Finding a crystal with a chosen density among crystals of space group Cmcm

Out of 11 crystals of space group Cmcm, we look for one with a density of 8.0 g/cm³, within 0.4 g/cm³, and compute the density one candidate at a time with LDA in the unnamed plane-wave code. We already know the mean atomic mass of every candidate, so we list it here:

```
candidate  mean atomic mass (u)
Ga2O3                        37
ZrSi2                        49
TiB                          29
CuI                          95
Pt                          195
As                           75
PbS                         120
PbSe                        143
Pt3Ge2                      146
Rb                           85
Ge                           73
```

Earlier results for crystals of space group Cmcm show that those with a higher mean atomic mass mostly have a higher density. We use that to pick which candidate to try. First up is Ga2O3. It comes out at 7.0 g/cm³. The result is below the target, so we go for a higher mean atomic mass. With ZrSi2, at 49 u, we get 5.1 g/cm³. Here ZrSi2 pulls us away from the target, contrary to what mean atomic mass suggests. So mean atomic mass is not all that matters, and we continue. Since we're below the target, we try As, with its higher mean atomic mass of 75 u. It gives 6.2 g/cm³. We take a linear estimate through the last two results: a mean atomic mass of about 118 u. The best match left is PbS, at 120 u, which gives 8.2 g/cm³. With 8.2 g/cm³, PbS meets the target of 8.0 g/cm³, and we stop.